# Adjusting pressure to reach a target lattice parameter c for SiPbP2 (R3m)

The aim is to find the pressure at which the lattice parameter c of SiPbP2 (R3m) reaches 24.2934 Å, within 0.0500 Å. This is determined with LDA calculations in SIESTA. Runs are available at 0, 1, 2 and 3 GPa and at no intermediate or further settings.

The first calculation is done at 2 GPa and gives 24.4804 Å.

The result so far is too high. Since pressure usually shortens the lattice parameters, the next run used 3 GPa, which gave 24.2888 Å.

This is within the tolerance, so the search ends after two runs.

An interpolation between the runs gives about 2.98 GPa for exactly 24.2934 Å.